### Crystals that contain lead screened for elastic constant C12

Among 12 crystals that contain lead, one with an elastic constant C12 of 26.9 GPa (tolerance 4.0 GPa) is sought. Each candidate is calculated in turn at the PET-OMAD-S level in UPET. Values of volume per atom for each candidate, from earlier calculations, are listed below.

```
candidate,structure,volume per atom (Å³)
La2Sc2SiPb,I4mm,26.59
PbCl2,fluorite,27.68
PtRhPb4,I422,22.40
Ti6InPb,P-6m2,17.70
CdPb3Te4,R-3m,31.70
SiGe2Pb,P-4m2,25.93
PbTiO3,cubic perovskite,12.05
Li2SnPbTe4,I-4,35.33
Ge5SnPb4,I-4,31.04
GePb5C4,P3m1,20.53
YGaPb,half-Heusler,26.85
PbTe,zinc blende,46.57
```

The selection uses a trend from earlier results for crystals that contain lead: where the volume per atom is larger, the elastic constant C12 is mostly lower. PtRhPb4 is calculated first and gives 65.0 GPa. The result exceeds the target. The next candidate has a larger volume per atom: PbCl2 (27.68 Å³), which gives 29.1 GPa. This meets the target of 26.9 GPa, so the search ends with this crystal after two runs.